## Ti2Ta2AlRu5 (Amm2): finding the strain along [001] under uniaxial stress that gives a chosen mean nearest-neighbour distance

We seek the strain along [001] under uniaxial stress at which the mean nearest-neighbour distance of Ti2Ta2AlRu5 (Amm2) comes to 2.6329 Å, within 0.0010 Å. Each run is a calculation with PBEsol in VASP 6.6.1. Calculations can be run only at the settings -2, -1, 0, +1 and +2 %.

Starting at 0 %, we obtain 2.6261 Å. The value so far is too low. It is known that stretching a crystal usually moves its atoms apart. The next setting is therefore +1 %, on the side this points to. It gives 2.6311 Å. The value moved toward the target without reaching it. We therefore go on to +2 %, which yields 2.6362 Å. No available setting meets the target of 2.6329 Å. The two neighbouring settings +1 % and +2 % give results on either side of it. Both miss the tolerance. The nearest result is that of +1 %, which gives 2.6311 Å. Linear interpolation places the target at about +1.4 %.